Finding the strain along [010] under uniaxial stress at which Al2AsP (Pmn2_1) reaches a chosen uniaxial stress

Calculations with PBEsol in ABINIT are used to find out which strain along [010] under uniaxial stress brings the uniaxial stress of Al2AsP (Pmn2_1) to 1.5 GPa, to within 0.3 GPa. Only a fixed set of settings is available for the runs, namely -2.4, -1.2, +1.2 and +2.4 %.

The first run, at −2.4 %, gives −2.7 GPa.
The current result is too low. From physics it is known that more stretching needs more tensile stress. Following this, the next run used +1.2 % and gave 1.3 GPa.
The result is within the tolerance, so the search is complete after two runs.